## Finding the pressure that gives Sb2Te3 (R-3m) a chosen volume per atom

For Sb2Te3 (R-3m), the question is at which pressure the volume per atom reaches 27.383 Å³, within 0.200 Å³. Calculations with PBE+D3(BJ) in VASP answer it one run at a time. The calculations can only be carried out at a fixed set of settings, namely 0, 2, 4 and 8 GPa.

A first calculation at 0 GPa yields 31.450 Å³. With the current result too high, physics offers a clear hint: pressure lowers the volume per atom. Following that hint, the search moves to 2 GPa, which gives 30.158 Å³. The last two points, joined by a straight line, suggest about 6.3 GPa. So the next run is at 8 GPa, the nearest setting, with a result of 27.463 Å³. This is close enough to the target of 27.383 Å³, so the search stops after three runs.